Our goal here is a density of states near the Fermi level of 0.49 states/eV per atom for CrP2 (C2/m), within 0.02 states/eV per atom. We vary the thickness of a film with (100) faces and calculate each setting with r2SCAN in VASP. The runs are limited to 3.5, 7.1, 10.6 and 14.1 Å, and nothing in between.

At 3.5 Å, our first calculation gives 0.65 states/eV per atom. Starting at an end of the range, we get a value that is too high. That leaves one direction to search in. 10.6 Å comes next and gives 0.38 states/eV per atom. Since 3.5 Å and 10.6 Å bracket the target, we go to 7.1 Å, between the two, and get 0.48 states/eV per atom. We are within the tolerance now, so we can stop. In total it takes three runs.

Below, the runs appear in the order we made them, each one as described above.

| thickness (Å) | DOS within 0.2 eV of the Fermi level (states/eV per atom) |
|---|---|
| 3.5 | 0.65 |
| 10.6 | 0.38 |
| 7.1 | 0.48 |